Which of 10 crystals that contain lead has a band gap of 1.9 eV, within 0.1 eV? We calculate the band gap for one candidate at a time, with HSEsol in VASP. Before these calculations we relax all structures with PBEsol. The table gives the known mean atomic mass of each candidate.

```
candidate           mean atomic mass (u)
CdPbTeSe (P3m1)                    131.5
Pb8Se5S3 (P2/m)                    134.3
HfTi2Pb3O9 (Pmm2)                   69.3
ZrTi2Pb3O9 (P4mm)                   63.5
ScPb2SbO6 (Fm-3m)                   67.7
PbSeO3 (P2_1/m)                     66.8
MgZn2Pb3Te6 (P3m1)                 128.5
Pb2TeS (R-3m)                      143.5
HgPb3Te3Se (Amm2)                  160.5
SiPbC2 (P3m1)                       64.8
```

The choice follows a trend from earlier results for crystals that contain lead: a higher mean atomic mass mostly comes with a smaller band gap.

The search begins with PbSeO3, at a band gap of 4.0 eV. Above the target. Next comes MgZn2Pb3Te6, with a higher mean atomic mass of 128.5 u. It gives 0.8 eV. Below the target. Next comes HfTi2Pb3O9, with a lower mean atomic mass of 69.3 u. It gives 3.3 eV. Compare the remaining candidates with the range from 69.3 u to 128.5 u. The results so far and the search rule put the wanted mean atomic mass inside this range. No untried candidate lies inside it. The search therefore ends without a result. Of the crystals computed, MgZn2Pb3Te6 gives the closest value, 0.8 eV.